At what share of V replaced by Ta does the mean nearest-neighbour distance of NbV3Se8 (C2/m) come to 2.534 Å within 0.002 Å? I determined this with r2SCAN calculations in the unnamed plane-wave code. The available runs cover 0, 33.3, 66.7 and 100 % and nothing in between.

The run at 100 % comes out at 2.550 Å. My first run used a setting at one end of the available range, and the value came out too high. That left only the settings on one side. I ran 66.7 % next, and it gave 2.543 Å.

A linear estimate gives about 24 %. The nearest available setting is 33.3 %, and there the value is 2.535 Å. So the answer is 33.3 %, where the value is 2.535 Å, close enough to 2.534 Å. I needed three runs.